## Crystals that contain iron screened for density of states at the Fermi level

This section searches 10 crystals that contain iron for a density of states at the Fermi level of 0.67 states/eV per atom, within 0.02 states/eV per atom. Calculations are done individually with Quantum ESPRESSO 7.5, using PBEsol. Values of volume per atom for each candidate, from earlier calculations, are listed below.

```
candidate,structure,volume per atom (Å³)
FeNi3,Cu3Au type,10.607
Mn2FeNi,P4/mmm,11.208
HfFeSe,half-Heusler,15.736
BaFe2As2,I4/mmm,18.967
InFeAgPd,F-43m,15.887
Mn2FePd,P4/mmm,12.509
FeB,Pnma,7.717
ZnFeO2,P4/mmm,9.861
FeCoSb4,P2/m,19.498
Fe2CoPt,Pmmm,12.158
```

For crystals that contain iron, earlier results indicate that a larger volume per atom mostly goes with a lower density of states at the Fermi level. The next candidate is chosen on this basis.

The search starts with BaFe2As2, which gives 0.62 states/eV per atom. Too low. Moving to a smaller volume per atom, the next run is InFeAgPd (volume per atom 15.887 Å³), with a result of 0.68 states/eV per atom. This crystal is the one sought, and the search ends.